**Screening crystals that contain titanium for a target density**

Among 10 crystals that contain titanium, which reaches a density of 3.561 g/cm³ to within 0.100 g/cm³? CP2K calculations with LDA, one candidate at a time, will tell.

The candidates and their known mean atomic mass:

```
candidate,structure,mean atomic mass (u)
ZrTi2N,Cmmm,50.24
MgTiO3,R-3,24.03
TiSi2C3,P3m1,23.34
Ti3NiSi4,Pmc2_1,39.33
KLaTiO4,P4/nmm,41.41
ZrTiN2Cl2,Pmm2,39.67
Ti2CS2,I4/mmm,34.37
Ti2AsC,R-3m,45.67
TiAs,NiAs type,61.39
Ti3GeO8,R3m,28.69
```

The mean atomic mass serves as a guide here, since earlier results for crystals that contain titanium show that a higher mean atomic mass mostly comes with a higher density. We start with KLaTiO4 and obtain 5.082 g/cm³. The result is above the target. We move to a lower mean atomic mass and take Ti3GeO8 (28.69 u), which gives 2.098 g/cm³. From the last two results, a linear estimate puts the target near a mean atomic mass of 34.93 u. The next candidate is therefore Ti2CS2, with 34.37 u. It gives 3.534 g/cm³. The crystal fits the target 3.561 g/cm³. The search is finished.